## Searching over share of Ge replaced by Sn for a target density in GeSb (NiAs type)

Using PBE in VASP, I searched for the share of Ge replaced by Sn that brings the density of GeSb (NiAs type) to 6.62 g/cm³, within 0.01 g/cm³. The available settings are 0, 25, 50, 75 and 100 %. No runs are possible between or beyond these values.

I started at 0 %, which gave 6.47 g/cm³. My first run used a setting at one end of the available range, and its value was already too low. That left only the settings on one side, so I ran 25 % next, which gave 6.54 g/cm³. A straight line through the last two runs reaches the target at about 54 %. The nearest setting available is 50 %, and it gave 6.59 g/cm³. Following a straight line through the last two runs leads to about 65 %. The nearest available setting, 75 %, gave 6.62 g/cm³. Since this lies within the tolerance, no further runs were needed. The search took four runs in total.